### Finding the strain along [0001] under uniaxial stress that gives Zr2Hf2N3 (R3m) a chosen mean nearest-neighbour distance

Which strain along [0001] under uniaxial stress gives Zr2Hf2N3 (R3m) a mean nearest-neighbour distance of 2.2618 Å, within 0.0006 Å? We answer this with r2SCAN calculations in VASP. Here the calculation accepts only a few settings, namely -1.6, -0.8, 0, +0.8 and +1.6 %.

A first calculation at 0 % gives 2.2590 Å.

So far the result is too low. We know that stretching a crystal usually moves its atoms apart. This points us to +1.6 %, and the run there gives 2.2643 Å.

The last two runs, joined by a straight line, put the target at about +0.85 %. We take +0.8 % as the nearest setting and find 2.2617 Å.

This is within the tolerance, so the search stops here.